Sought here is the biaxial strain in the (10-10) plane that gives Nb3VTe4Se4 (P3m1) a maximum atomic spin moment of 1.21 μB within 0.01 μB. The values come from PBE in CP2K 2026.2. All crystal structures had been relaxed with PBE+D3(BJ) before these calculations. Runs are possible only at 0, +1, +2 and +3 %.

A first calculation at 0 % returns 1.11 μB. With the first run at a limit of the range and its value too low, the remaining choices all lie on one side. The run at +1 % yields 1.14 μB. From the last two results, a straight line suggests roughly +3.3 %. The nearest choice is +3 %, which gives 1.21 μB. The target of 1.21 μB is met within the tolerance, and the search is complete after three runs.